Which of these 9 sheets that contain boron has a minimum direct gap of 3.8 eV, give or take 0.1 eV? We work through them one by one with r2SCAN runs in VASP.

Earlier calculations give the mean nearest-neighbour distance for all candidates, collected in this table.

| candidate | mean nearest-neighbour distance (Å) |
|---|---|
| BP | 1.85 |
| AlBSb2 | 2.26 |
| AlBN2 | 1.53 |
| BAs | 1.94 |
| B2PN | 1.56 |
| AlBP2 | 1.96 |
| BSb | 2.15 |
| AlBAs2 | 2.05 |
| B2AsN | 1.59 |

The choice is guided by earlier results for sheets that contain boron, where a larger mean nearest-neighbour distance mostly came with a smaller minimum direct gap. Run 1 is BAs, and the minimum direct gap comes out as 1.0 eV. That falls short. Trying a smaller mean nearest-neighbour distance with AlBN2 (1.53 Å) gives 3.9 eV. That settles it: this is the crystal we were looking for.